We search for the pressure that brings the melting point of Nb (bcc) to 2729.02 K. The tolerance is 10.00 K. All runs use PBEsol in VASP. Melting points come from a machine-learned potential, with a correction to PBEsol. The settings available for runs are 0, 2, 4 and 6 GPa, and no others.

At 0 GPa, the first run yields 2666.72 K. The first run sat at the edge of the available settings. Its value came out too low. All remaining candidates lie on one side, and 4 GPa is next. It yields 2796.50 K.

The last two runs, joined by a straight line, hit the target near 1.9 GPa. The closest available setting is 2 GPa, which gives 2729.13 K. This is within the tolerance of the target, 2729.02 K. The search ends here, after three runs.